Screening crystals of space group I4/mmm by maximum zone-centre phonon frequency without LO shift

Which of 13 crystals of space group I4/mmm has a maximum zone-centre phonon frequency without LO shift of 1622.32 cm⁻¹, within 20.00 cm⁻¹? Candidates are calculated one at a time, using PET-OMat-S in UPET 0.3.1. Earlier calculations give the mean nearest-neighbour distance of each candidate:

| candidate | mean nearest-neighbour distance (Å) |
|---|---|
| BaMnBiSb | 3.09 |
| Mg2FeNi4RhC2 | 2.07 |
| KAg2BN2 | 1.99 |
| YPt2Sn2 | 2.82 |
| TiAl2W | 2.75 |
| Ni4Sn2BiSb | 2.61 |
| BaPt2B2 | 2.44 |
| Zr4As4C | 2.53 |
| CsHf2P2 | 2.87 |
| Ni4CuSn2Sb | 2.52 |
| SnPb4Se5 | 3.07 |
| Hf4NbN5 | 2.23 |
| SrAl4 | 2.81 |

Among crystals of space group I4/mmm, a larger mean nearest-neighbour distance mostly goes with a lower maximum zone-centre phonon frequency without LO shift. Earlier results show this. The choice of candidate follows it.

The search starts with BaMnBiSb. The result is 189.46 cm⁻¹. The value lies below the target. A candidate with a smaller mean nearest-neighbour distance is needed. KAg2BN2, at 1.99 Å, gives 1619.43 cm⁻¹. The result matches 1622.32 cm⁻¹. This crystal is the answer.